Density among crystals of space group I4/mmm that contain iodine

Target: density of 4.6 g/cm³, tolerance 0.1 g/cm³, among 9 crystals of space group I4/mmm that contain iodine. Density is computed per candidate, using PBE in VASP. Mean atomic mass is already known for all candidates:

```
candidate	mean atomic mass (u)
CsRb3I2Br2	100.4
Li4AgI5	77.0
Cs2SnI4Br2	116.9
Li3AuI4	90.7
Cs2NaBiI6	125.9
Ag4AsI	105.6
K4AsI	59.7
Na4AsI	49.0
Li4AsI	38.3
```

Earlier results on crystals of space group I4/mmm that contain iodine show a trend: where mean atomic mass is higher, density is mostly higher. Candidates are chosen with this in mind.

1. Run 1, K4AsI: 2.2 g/cm³.
2. Result too low. Next candidate Ag4AsI, mean atomic mass 105.6 u, higher than before. Result 7.3 g/cm³.
3. Line through the last two results: mean atomic mass ≈ 81.3 u. Nearest candidate left is Li4AgI5 at 77.0 u. It gives 4.6 g/cm³.

Target met. This crystal ends the search after three runs.